# Biaxial strain in the (0001) plane as a control parameter for the in-plane stress of MgFeO2 (R-3m)

For MgFeO2 (R-3m), the biaxial strain in the (0001) plane is varied until the in-plane stress comes within 0.5 GPa of 2.6 GPa, with each setting calculated in GPAW at the PBEsol level. Only the settings -1.6, -0.8, +0.8 and +1.6 % are available for runs.

A first calculation at +1.6 % yields 4.6 GPa. Because more stretching needs more tensile stress and the current value is too high, +0.8 % is chosen for the next run. It yields 2.4 GPa. With this result inside the tolerance, the search is complete after two runs. An exact value of 2.6 GPa is expected at roughly +0.873 %, as estimated by interpolation between runs.